This search targets a volume per atom of 15.387 Å³ (within 0.030 Å³) for Zr2TiNiSi4 (Pm), varying the biaxial strain in the (010) plane. All runs use PET-OMAD-S in UPET 0.3.1. Runs can be performed at -3, -2, -1 and 0 %, but not at any intermediate setting.

A first run at 0 % gives 15.559 Å³. So far the value is too high. We know that stretching a crystal usually gives it more volume, so the search continues with −2 % and obtains 15.201 Å³. The last two runs suggest, on a straight line, a setting of about −1.0 %. We use −1 % and get 15.388 Å³. This is within the tolerance, so the search ends here after three runs.